For GaAlP2 (P-4m2), the mean nearest-neighbour distance is to reach 2.4180 Å, within 0.0020 Å. The biaxial strain in the (110) plane needed for this is found with optB88-vdW calculations in SIESTA 5.4.2. The available runs are limited to 0, +1.2, +2.4 and +3.6 %.

A first run is made at +1.2 %. The result is 2.4078 Å.

The next run uses +2.4 % and gives 2.4185 Å. This choice follows from the last result, which was too low, and from the fact that stretching a crystal usually moves its atoms apart. This lies close enough to the target of 2.4180 Å. The search stops after two runs.